## Selecting a crystal by maximum zone-centre phonon frequency without LO shift from crystals of four elements

The task is to find, among 11 crystals of four elements, one with a maximum zone-centre phonon frequency without LO shift of 709.73 cm⁻¹ within 20.00 cm⁻¹. Candidates are calculated one by one with SevenNet-l3i5 in SevenNet.

The volume per atom of each candidate is known from earlier calculations and is listed below.

```
candidate,volume per atom (Å³)
La2MgTiO6 (P4/mmm),12.2
Zr2GePbO6 (P4/mmm),14.6
MgCd3Sn2O6 (P3m1),17.1
HfCrCN (R3m),10.5
SrCaHf2O6 (I-42m),13.5
Zr2HfNbSe8 (Pmm2),23.8
CaZr2PbO6 (Pmm2),15.0
KNb2BiO6 (Amm2),13.8
SiGe2PbO8 (P2),10.2
Mn2Cu2PbAs (P4mm),16.1
Sr2NiReO6 (Fm-3m),12.6
```

The search is guided by a trend seen in earlier results for crystals of four elements: where the volume per atom is larger, the maximum zone-centre phonon frequency without LO shift is mostly lower.

Starting with SrCaHf2O6, the result is 804.66 cm⁻¹. Too high, so the search moves to a larger volume per atom. The choice is CaZr2PbO6, with 15.0 Å³, which gives 715.12 cm⁻¹. The result lies within the tolerance, so this crystal is the one sought. The search took two runs.